## Search among crystals with the cubic perovskite structure that contain fluorine for a given shear modulus

Which of 9 crystals with the cubic perovskite structure that contain fluorine has a shear modulus of 39.2 GPa within 0.6 GPa? Shear modulus is calculated one candidate at a time with PET-OMat-S in UPET. From previous calculations, the candidates have the following volumes per atom:

| candidate | volume per atom (Å³) |
|---|---|
| KPdF3 | 15.90 |
| KCdF3 | 17.85 |
| KSnF3 | 21.13 |
| KNiF3 | 13.46 |
| CsCaF3 | 19.24 |
| KCaF3 | 17.98 |
| CsMgF3 | 15.40 |
| CaTlF3 | 18.37 |
| KZnF3 | 14.09 |

In earlier results for crystals with the cubic perovskite structure that contain fluorine, volumes per atom and shear moduli mostly move in opposite directions: a larger volume per atom usually means a lower shear modulus. This guides the choice.

First candidate: CsMgF3, 36.6 GPa.

Since the result falls short, the next pick has a smaller volume per atom: KZnF3 at 14.09 Å³, yielding 32.4 GPa.

Contrary to the rule of thumb, KZnF3 moved the result away from the target. Something besides volume per atom matters here. The search goes on. Since the target is undershot, the next candidate is KNiF3, whose volume per atom is smaller at 13.46 Å³, and it returns 39.3 GPa.

This crystal is the one looked for, and the search ends here.